Task: among 9 crystals that contain aluminium, find one with a minimum direct gap of 1.500 eV (tolerance 0.100 eV). Method: PBEsol, in VASP, one candidate per run.

Formation energy of the candidates, from earlier calculations:

| candidate | formation energy (eV/atom) |
|---|---|
| ZrAl2PbO6 (Imm2) | −2.714 |
| AlGa4BP6 (Cm) | −0.325 |
| Y2ScAlO6 (P-6m2) | −3.502 |
| YAl4N5 (I4/m) | −1.287 |
| Ba2TaAlO6 (P4/mmm) | −3.064 |
| Al2GaInP4 (I-42m) | −0.434 |
| Al2Ga3InP6 (Cm) | −0.409 |
| SrLiAlF6 (P312) | −3.608 |
| AlGa4Sb5 (I-4m2) | −0.114 |

In earlier results for crystals that contain aluminium, the minimum direct gap is mostly smaller where the formation energy is higher. This is used to select among the candidates.

Starting with SrLiAlF6, the minimum direct gap comes out as 7.471 eV. Too high. Next candidate, higher in formation energy: AlGa4Sb5 (−0.114 eV/atom), with 0.216 eV. Linear estimate from the last two results: formation energy about −0.732 eV/atom. Closest remaining candidate: Al2GaInP4, at −0.434 eV/atom. Result: 1.644 eV. The linear estimate for the formation energy is about −0.402 eV/atom, and of the remaining candidates Al2Ga3InP6 comes nearest, with −0.409 eV/atom. It gives 1.291 eV. Result: no crystal found. From the results so far and the rule that guided the search, the wanted crystal should have a formation energy between −0.434 eV/atom and −0.409 eV/atom. No untried candidate lies in this interval. Closest result: Al2GaInP4, with 1.644 eV.